## Crystals of space group P3m1 selected by density of states near the Fermi level

Calculations with PBE in CP2K, carried out for one candidate at a time, are used to find which of 10 crystals of space group P3m1 has a density of states near the Fermi level of 0.264 states/eV per atom within 0.020 states/eV per atom. From earlier calculations, the candidates have the following values of volume per atom.

| candidate | volume per atom (Å³) |
|---|---|
| AuBSe2 | 21.273 |
| TaBC2 | 10.366 |
| YCuTeO | 21.617 |
| Si5C | 16.916 |
| Si5Pb3 | 27.365 |
| TaW2MoN4 | 10.286 |
| NbWSiC | 13.285 |
| TiAlCo | 14.386 |
| Al2InBAs4 | 22.722 |
| Zr2HfCN2 | 12.360 |

The choice of candidates rests on a trend seen in earlier results for crystals of space group P3m1, where a larger volume per atom mostly comes with a lower density of states near the Fermi level. The initial calculation, for TiAlCo, yields 1.125 states/eV per atom. The value lies above the target. The search therefore moves to Si5Pb3, with a larger volume per atom of 27.365 Å³, and obtains 0.252 states/eV per atom. This crystal thus meets the target of 0.264 states/eV per atom within the tolerance and ends the search after two runs.